The aim was to find, among 11 crystals that contain cobalt, one whose mean nearest-neighbour distance is 1.9764 Å to within 0.0100 Å, calculating candidates one after another with r2SCAN in GPAW. The table gives the known mean atomic mass of every candidate.

```
candidate,structure,mean atomic mass (u)
KZn9Co2,P6/mmm,62.1
Al2CoPt,Heusler,77.0
ZrHfCo4Si4,P4/mmm,61.8
NaLaCo4O8,F-43m,37.5
CoSi,P2_13,43.5
ZrCo6Si6,P6/mmm,47.2
TiCo6Mo,P-6m2,62.2
LiGa2Co,Heusler,51.3
Co2Pd,CdI2 type,74.8
Cs2CoF6,Fm-3m,48.7
HfCo3B2,P6/mmm,62.8
```

Earlier results for crystals that contain cobalt show that those with a higher mean atomic mass mostly have a larger mean nearest-neighbour distance, which guides the choice among these candidates.

Starting with HfCo3B2, we obtain 2.1745 Å.

The result exceeds the target, so the next choice was Cs2CoF6, with its lower mean atomic mass of 48.7 u. It gives 2.1517 Å.

This is too high, so we turned to a crystal with a lower mean atomic mass: CoSi, whose mean atomic mass is 43.5 u, gives 2.3022 Å.

The result for CoSi moved away from the target, against the rule of thumb, so the mean atomic mass is clearly not all that counts. We continued the search nonetheless. Since the result is too high, we chose NaLaCo4O8, whose mean atomic mass is lower at 37.5 u, and obtained 1.9761 Å.

The result falls within the tolerance, so this is the crystal the search was looking for.